# Screening crystals of three elements by Debye temperature

The task was to find, among 13 crystals of three elements, one whose Debye temperature was 674 K within 10 K. Candidates were calculated one at a time with PET-OMat-S in UPET 0.3.1.

From earlier calculations, the candidates had the following values of mean nearest-neighbour distance:

```
candidate     structure  mean nearest-neighbour distance (Å)
Ta2Nb3N5             C2                                 2.23
VFeP       half-Heusler                                 2.31
Co3Ni3Ru            R3m                                 2.48
Cd4TeS3           Pm-3m                                 2.85
Cu2NCl             P3m1                                 2.01
GaIn3S6              R3                                 2.53
Mn2TeS             R-3m                                 2.60
NbCoSi2            Pmmm                                 2.58
Al2CoNi            P2/m                                 2.47
La2Al3Fe           R-3m                                 2.96
NiCuSn           I4/mmm                                 2.56
Si6SnC               Cm                                 2.18
Y4InN5             Immm                                 2.42
```

For crystals of three elements, a larger mean nearest-neighbour distance had mostly come with a lower Debye temperature in earlier results, so the search followed that trend.

For the first candidate, La2Al3Fe, the Debye temperature came out as 320 K. To bring the value up, we picked VFeP, with a smaller mean nearest-neighbour distance of 2.31 Å, and obtained 637 K. The linear estimate pointed to a mean nearest-neighbour distance of about 2.23 Å. Among the remaining candidates, Ta2Nb3N5 was nearest with 2.23 Å, and it gave 673 K. That matched the target of 674 K, so the search stopped after three runs.